To establish the biaxial strain in the (0001) plane that gives Ru6SiGe2 (P-6) a mean nearest-neighbour distance of 2.4143 Å (tolerance 0.0020 Å), a series of PET-OMAD-S calculations was performed with UPET 0.3.1. Runs are available at -1, -0.5, 0, +0.5 and +1 % and at no other settings.

An initial calculation at 0 % returned 2.3975 Å. The current result was too low, and given that stretching a crystal usually moves its atoms apart, the appropriate next setting was +0.5 %. This run returned 2.4063 Å.

A linear estimate based on the last two runs places the target near +0.95 %. We therefore calculated at +1 %, the closest available setting, and obtained 2.4156 Å. The result is within the tolerance, and no further runs were needed. In total the search took three runs.